At which pressure does the lattice parameter c of Zn4PbSe5 (I4/mmm) reach 26.726 Å, within 0.030 Å? Calculations with PBE in VASP 6.6.1 answer this. The available settings are 0, 1.5, 3 and 4.5 GPa. Runs at other settings are not possible.

The first run, at 3 GPa, gives 26.872 Å. The current value is too high. Since pressure usually shortens the lattice parameters, the next run uses 4.5 GPa, which gives 26.713 Å. That is close enough to 26.726 Å, and no further runs are made.